The goal is a volume per atom of 17.321 Å³ for Nb3Au (Pm-3n), within 0.010 Å³. We vary the strain along [110] under uniaxial stress and calculate with PET-OMAD-S in UPET. Calculations are available only at 0, +1.5, +3 and +4.5 %.

We start at +4.5 %. This gives 17.524 Å³. The current result is too high. It is known that stretching a crystal usually gives it more volume. The search therefore moves to +1.5 %, which gives 17.380 Å³.

A straight line through the last two points meets the target near +0.3 %. We take 0 %, the nearest setting, which gives 17.318 Å³. It matches the target of 17.321 Å³ within the tolerance. No further runs are needed.